Which biaxial strain in the (001) plane gives MgCdSn2O6 (Pmn2_1) a minimum direct gap of 1.443 eV, within 0.020 eV, is the question here, and calculations with LDA in CP2K 2026.2 settle it. A prior relaxation with PBEsol supplies the crystal structures for these calculations. We restrict the runs to -1.5, -0.75, 0, +0.75 and +1.5 %, and no intermediate settings are computed.

The first run, at -0.75 %, gives 1.495 eV. The first value is too high, but the way down is not yet clear. A run at 0 % gives 1.407 eV. Neither -0.75 % nor 0 % brings the result within the tolerance, although the target of 1.443 eV lies between their values. The search therefore reports 0 % as the closest, with 1.407 eV, and estimates from a straight line between the two that the target lies at about -0.31 %.